For ZnNiCu2 (P4/mmm), the aim is a mean nearest-neighbour distance of 2.5253 Å within 0.0040 Å. The biaxial strain in the (001) plane is varied, and each setting is calculated with PBEsol in VASP. We were able to run the calculations at -1.6, -0.8, 0, +0.8 and +1.6 %, and at no other settings.

At 0 %, the starting point, the result is 2.5040 Å. With the value too low, the choice of the next setting follows from the fact that stretching a crystal usually moves its atoms apart. Accordingly, +1.6 % is tried next, and it yields 2.5360 Å. From a straight line through the latest two values, the target falls at roughly +1.07 %. Running the nearest setting, +0.8 %, gives 2.5240 Å. This is within the tolerance, and the search ends with three runs in total.